One of 14 crystals that contain gallium is to be identified whose band gap comes to 1.602 eV, within 0.080 eV. The candidates are calculated in turn with PBE in Quantum ESPRESSO 7.5. For all candidates the mean atomic mass is available in advance. It is listed below.

```
candidate       structure  mean atomic mass (u)
Al2Ga5As5P2           R3m                 59.94
Sc2Al3GaN6           P4mm                 27.05
AlGa4N5              Imm2                 37.59
Sc3GaN4                Pm                 32.58
GaSbN2              P-4m2                 54.87
GaCuS2               P3m1                 49.35
YAl2Ga4InN8            Cm                 40.54
Al2Ga5InN8             Cm                 39.34
YGaInN3              Imm2                 52.58
GaIn4SbAs4           I4mm                 95.05
Li3GaMo2As2O14        P-1                 29.83
Al3GaIn4O12            R3                 40.10
Ti2AlGa            P4/mmm                 48.11
AlGa3In2N6           C2/m                 45.82
```

Among crystals that contain gallium, a higher mean atomic mass has mostly gone with a smaller band gap in earlier results, and the choice is made accordingly.

Al2Ga5As5P2 is calculated first and gives 0.668 eV. Too low a result calls for a lower mean atomic mass. The candidate YAl2Ga4InN8, at 40.54 u, gives 1.636 eV. The crystal sought has thereby been found, after two runs in total.